Using MACE-MPA-0 in MACE 0.3.16, we search for the biaxial strain in the (10-10) plane at which Si9Ge5 (R3m) has an in-plane stress of 3.37 GPa, to within 0.40 GPa. Calculations are available only at -3, -1.5, +1.5 and +3 %.

The first run, at −1.5 %, gives −2.53 GPa. The value so far is too low. Since more stretching needs more tensile stress, the next run used +3 %, which gave 4.47 GPa.

The target lies between the results at −1.5 % and +3 %, so the next run is at +1.5 %, which lies between them. It gives 2.34 GPa. Between +1.5 % and +3 %, two adjacent settings, the result passes through 3.37 GPa without either run falling within the tolerance. The search thus ends without a match. The nearest result, 2.34 GPa, belongs to +1.5 %, and interpolation places the target at about +2.2 %.